## Tuning the volume per atom of ZrMnO3 (R3c) by biaxial strain in the (0001) plane

Which biaxial strain in the (0001) plane gives ZrMnO3 (R3c) a volume per atom of 12.26 Å³? The tolerance is 0.01 Å³. Runs with rigid-ion Morse in LAMMPS settle this. Each run must use one of the settings -0.75, 0, +0.75 and +1.5 %.

The search starts at +0.75 %. The value there is 12.45 Å³. The value so far is too high. It is known that stretching a crystal usually gives it more volume. The next setting is chosen on the side this points to. That setting is −0.75 %. It gives 12.26 Å³. The tolerance is met. The search is complete after two runs.